Search over 11 films that contain oxygen for an electron affinity of 1.684 eV, to within 0.100 eV. Calculations: PBEsol in VASP 6.6.1, one crystal at a time.

Earlier calculations already give the band gap of every candidate. Listed below.

\begin{tabular}{lrrr}
\hline
candidate & crystal structure & film & band gap (eV) \\
\hline
GeSnO4(001) & P2\_1/c & 10.2 Å & 1.00 \\
AlBiO3(11-20) & R3c & 10.7 Å & 2.16 \\
AlInO3(11-20) & R3c & 7.7 Å & 1.77 \\
Mg5Zn2O7(110) & – & 10 Å, Zn at the surface & 1.22 \\
Mg3ZnSnO5(100) & – & 9 Å, Sn at the surface & 0.75 \\
Mg2Cd3O5(001) & – & 12 Å, Mg at the surface & 0.55 \\
HfTiSeO3(001) & – & 7 Å, Se at the surface & 1.33 \\
BaSnPbO4(001) & – & 13 Å, Pb at the surface & 2.34 \\
VCrO4(110) & Cmcm & 13.8 Å & 0.18 \\
Gd2O3(11-20) & – & 7 Å, Gd at the surface & 2.34 \\
Sr2TiO4(100) & I4/mmm & 7.7 Å & 2.38 \\
\hline
\end{tabular}

For films that contain oxygen, a larger band gap has mostly gone with a smaller electron affinity in earlier results. This guides the choice here. Started with Mg2Cd3O5(001). Its electron affinity comes out at 4.438 eV. That is above the target. Moved to a larger band gap with BaSnPbO4(001), at 2.34 eV. Result: 2.832 eV. Result above target. Next candidate Sr2TiO4(100), whose band gap of 2.38 eV is larger. It gives 1.679 eV. This crystal meets the target of 1.684 eV. Search ended after three runs.